Finding the biaxial strain in the (001) plane at which Ba2YCu3O8 (P4/mmm) reaches a target density

At which biaxial strain in the (001) plane does the density of Ba2YCu3O8 (P4/mmm) reach 6.457 g/cm³, within 0.010 g/cm³? Calculations with PBE in the unnamed code should answer this. The available settings are -3, -2, -1 and 0 %, and no others.

At 0 %, the result is 6.371 g/cm³.
So far the result is too low. We know that stretching a crystal usually lowers its density. That points to -1 %, which gives 6.451 g/cm³.
Good enough. The search is finished.